### Reaching a wanted lattice parameter a in SiC (P6_3mc): a scan of the pressure

For SiC (P6_3mc), the pressure is varied until the lattice parameter a reaches 3.0509 Å within 0.0040 Å, with each run calculated by CHGNet 0.3.0 in the chgnet package. At settings other than 0, 5, 10 and 15 GPa, no runs could be done.

A first run at 0 GPa results in 3.0951 Å. Up to this point the value was too high. It is known that pressure usually shortens the lattice parameters, so the search moved to 5 GPa and obtained 3.0712 Å. A linear estimate based on the last two runs points to about 9.2 GPa. We therefore run at 10 GPa, the closest available setting, and obtain 3.0493 Å. This meets the target within the tolerance, which ended the search.